## Films with (11-20) faces that contain arsenic: search for a set electron affinity

Among 14 films with (11-20) faces that contain arsenic, a crystal with an electron affinity of 4.286 eV, within 0.030 eV, was sought. Candidates were calculated one after another with r2SCAN in VASP. The crystal structures had been relaxed beforehand with PBE.

Before the search, the band gap of each candidate was known from earlier calculations. The values were these.

\begin{tabular}{lrrr}
\hline
candidate & crystal structure & film & band gap (eV) \\
\hline
In5As3P2(11-20) & R3m & 6.5 Å & 0.85 \\
PbSbAsO6(11-20) & P312 & 5.2 Å & 3.22 \\
Al5AsP4(11-20) & R3m & 7.8 Å & 1.65 \\
AlGaSbAs(11-20) & R3m & 10.6 Å & 0.79 \\
AlBAs2(11-20) & R3m & 9.3 Å & 0.68 \\
AlIn2SbAs2(11-20) & P3m1 & 8.7 Å & 1.27 \\
Mg2AsI(11-20) & R3m & 11.2 Å & 1.65 \\
Al2AsP(11-20) & P3m1 & 11.9 Å & 1.97 \\
Al3AsP2(11-20) & P3m1 & 9.9 Å & 1.24 \\
In2SbAs(11-20) & P3m1 & 9.0 Å & 1.16 \\
Al5As4P(11-20) & R3m & 8.0 Å & 1.52 \\
Ga2InSb2As(11-20) & P3m1 & 8.8 Å & 0.99 \\
AlIn4As3P2(11-20) & R3m & 6.4 Å & 0.85 \\
AlInAsP(11-20) & R3m & 10.3 Å & 1.20 \\
\hline
\end{tabular}

For films with (11-20) faces that contain arsenic, earlier results showed that the electron affinity was mostly smaller where the band gap was larger. The search made use of this.

1. The first candidate was Ga2InSb2As(11-20), with an electron affinity of 3.932 eV.
2. A result that low called for a smaller band gap. The next candidate, AlBAs2(11-20), with a band gap of 0.68 eV, gave 4.476 eV.
3. A linear estimate through the last two results suggested a band gap near 0.79 eV. The nearest remaining candidate, AlGaSbAs(11-20) at 0.79 eV, yielded 4.284 eV.

With this result, the crystal that had been sought was found after three runs.